At which strain along [0001] under uniaxial stress does AlGaInN3 (P3m1) attain a volume per atom of 12.48 Å³ within 0.02 Å³? I address this question with MACE-MPA-0 in MACE 0.3.16. For this question I was limited to -2.4, -1.2, 0, +1.2 and +2.4 %.

My first run, at 0 %, gives 12.58 Å³. At this point my result was too high. It is known that stretching a crystal usually gives it more volume, so the next setting I chose was -2.4 %, and it yielded 12.40 Å³.

Drawing a straight line through the two most recent results, I place the target at about -1.3 %. The calculation at -1.2 %, the closest setting available, yields 12.49 Å³. This is close enough to 12.48 Å³ to meet the tolerance, and I stopped there.